For Si3GeO8 (C2/m), I searched for the strain along [001] under uniaxial stress that gives a minimum direct gap of 4.036 eV, within 0.008 eV. The runs used PBE+D3(BJ) in CP2K 2026.2. The geometries come from an earlier relaxation with LDA. That is not the method behind the values here. I can only run it at -1, 0, +1 and +2 %.

At 0 %, the first result is 4.011 eV.

That lies below the target. A second run at +1 % was needed to find the direction. It gives 3.982 eV.

From the last two runs, a linear estimate gives about −0.9 %. The closest available choice is −1 %. The result there is 4.052 eV.

So there is no setting that works. 4.036 eV lies between what −1 % and 0 % give, and they are adjacent. Both results are outside the tolerance. Of the two, −1 % is closer at 4.052 eV. A straight-line estimate gives about −0.6 % for the target.